AlAgSe2 (I-42d): setting the strain normal to the plane by biaxial strain in the (001) plane

The question is which biaxial strain in the (001) plane brings the strain normal to the plane of AlAgSe2 (I-42d) to 0.707 %, within 0.100 %. Calculations with SevenNet-l3i5 in SevenNet answer it. The available settings are -1, -0.5, +0.5 and +1 %. No others can be run.

The search starts at +1 %. The result is -1.389 %.
The value so far is too low. It is known that a crystal that is stretched in a plane usually gets thinner across it. This points to +0.5 %. The run there gave -0.694 %.
A straight line through the last two results points to roughly -0.51 %. The next run uses -0.5 %, the nearest setting. It yields 0.694 %.
This is close enough to 0.707 %. The search is complete.